For ZrSnSe4 (single layer), we search for the biaxial strain in its plane that gives a work function of 6.018 eV within 0.010 eV, calculating each setting with PBE in SIESTA. Keep in mind that calculations are available only at 0, +1.5, +3 and +6 %, so the answer has to be one of these settings.

Starting at 0 %, we find 5.902 eV. A value that is too low at an extreme setting leaves only one direction open. Accordingly, +3 % was examined next, and it gave 6.117 eV. Fitting a straight line to the last two results suggests +1.6 %. Rounding to the nearest available setting, we run +1.5 % and get 6.016 eV. This meets the target of 6.018 eV within the tolerance, so no further runs are needed.

The following table gathers every run from the steps above, in the order they were made.

```
strain (%)  work function (eV)
0                        5.902
3                        6.117
1.5                      6.016
```